Finding the pressure that gives Mg2Si (antifluorite) a target volume per atom

This section searches for the pressure at which Mg2Si (antifluorite) has a volume per atom of 20.8 Å³, within 0.1 Å³. The runs use PBEsol in VASP. At present, the runs are limited to 0, 1, 2 and 3 GPa.

At 2 GPa, the starting run gives 20.4 Å³.

The value so far is too low. Since pressure lowers the volume per atom, the next run uses 1 GPa, which gives 20.7 Å³.

With 20.7 Å³ at 1 GPa, the target of 20.8 Å³ is met, and the search ends after two runs.